## Searching cadmium-doped crystals for a target substitution energy

Question: which of 10 cadmium-doped crystals has a substitution energy of 10.3 eV, within 0.1 eV? The substitution energy is calculated one candidate at a time with rVV10 in the unnamed plane-wave code. Known distances to the site's neighbours of the candidates, from earlier calculations:

```
candidate    crystal structure                      defect  mean distance to neighbours (Å)
SnS2                    P6_3mc  Cd-doped, cell of 54 atoms                           2.6859
MoO3                    P2_1/m  Cd-doped, cell of 32 atoms                           2.2046
Ge2Sb4Te7Se                 Cm  Cd-doped, cell of 28 atoms                           3.0848
Al2GaTe3                  C2/m  Cd-doped, cell of 36 atoms                           2.8461
Zn3In2Te6                 P3m1  Cd-doped, cell of 33 atoms                           2.8560
GeSb4Te7                 P-3m1  Cd-doped, cell of 48 atoms                           3.1120
As2S3                   P2_1/c  Cd-doped, cell of 40 atoms                           2.5936
BiSb5Te6Se3                 Cm  Cd-doped, cell of 30 atoms                           3.0178
GeSe                      Pnma  Cd-doped, cell of 32 atoms                           2.6996
In3Te4                    R-3m  Cd-doped, cell of 28 atoms                           3.0748
```

In earlier results for cadmium-doped crystals, distance to the site's neighbours and substitution energy mostly move in opposite directions: a larger distance to the site's neighbours goes with a lower substitution energy. The next candidate is chosen on that basis. First candidate: Cd-doped Ge2Sb4Te7Se, substitution energy −0.2 eV. Too low. Cd-doped MoO3, whose distance to the site's neighbours is 2.2046 Å, is smaller in distance to the site's neighbours and gives 10.3 eV. That is within the tolerance around the target of 10.3 eV, so this crystal is the answer. The search took two runs.